# Finding the strain along [001] under uniaxial stress that sets the mean nearest-neighbour distance of ZnCd3Te2Se2 (Cm)

The question is at which strain along [001] under uniaxial stress the mean nearest-neighbour distance of ZnCd3Te2Se2 (Cm) reaches 2.600 Å, within 0.001 Å. Calculations with Stillinger-Weber in LAMMPS answer it. Runs are available only at -3, -2, -1 and 0 %.

The first setting is 0 %. It gives 2.608 Å. So far the result is too high. Because stretching a crystal usually moves its atoms apart, the search moved to -2 %. That run gave 2.600 Å. The target of 2.600 Å is reached within the tolerance. The search ends here after two runs.